Objective: find the share of N replaced by As at which the lattice parameter c of GaBN2 (P3m1) reaches 5.99 Å within 0.06 Å. Each run is a PBEsol calculation in VASP 6.6.1. Runs are available only at the following settings: 0, 33.3, 50, 83.3 and 100 %.

The first run is made at 100 % and gives 6.17 Å.

The first run used a setting at one end of the available range and gave a value above the target. Only settings on one side remain. The next run uses 83.3 % and gives 5.89 Å.

Between 83.3 % and 100 %, two neighbouring settings, the computed value passes through the target of 5.99 Å. Neither run lies within the tolerance, however. The nearest value, 5.89 Å, belongs to 83.3 %. A linear fit through both results reaches the target at about 89 %.